The question for this entry: at which pressure does the mean nearest-neighbour distance of Al6Cu2Ru (I4/mmm) reach 2.505 Å, within 0.001 Å? We answer it with vdW-DF-cx calculations in SIESTA 5.4.2. Only 0, 1.5, 3 and 4.5 GPa are available as settings for a run.

Starting point: 3 GPa, which gives 2.495 Å.

The value so far is too low. Since pressure usually brings the atoms closer together, the next setting to try is 0 GPa, which gives 2.515 Å.

Fitting a straight line to the last two runs gives an estimate of about 1.5 GPa. We take 1.5 GPa, as close as we can get, and obtain 2.505 Å.

The result lies within the tolerance, and we stop the search at this point.